We screen 9 crystals that contain selenium for a band gap of 3.30 eV, allowing 0.05 eV, with sequential GLLB-SC calculations in GPAW. All calculations use structures that we first relax with PBEsol. The table below lists the mean atomic mass, which we know in advance for all candidates.

| candidate | structure | mean atomic mass (u) |
|---|---|---|
| Ca4SbAsSe | P3m1 | 62.3 |
| Cd6Te3SeS2 | Cm | 100.0 |
| Be4TeSe3 | P-43m | 50.1 |
| MgPb4SeS4 | Cm | 106.0 |
| Sn2Pb4TeSe2S3 | Cm | 120.7 |
| ZnHgSnSe4 | I-4 | 100.1 |
| Cd2TeSe | P-4m2 | 107.8 |
| ScAgSe2 | P-3m1 | 77.7 |
| Sr3PbSe4 | Pm-3m | 98.2 |

The choice of candidates follows a trend seen in earlier results for crystals that contain selenium. In these, a higher mean atomic mass usually comes with a smaller band gap. The search begins with Sn2Pb4TeSe2S3, which yields 0.56 eV. To bring the value up, we move to Be4TeSe3, which has a lower mean atomic mass (50.1 u). Its result is 3.33 eV. With this result inside the tolerance, the search identifies this crystal and concludes after two runs.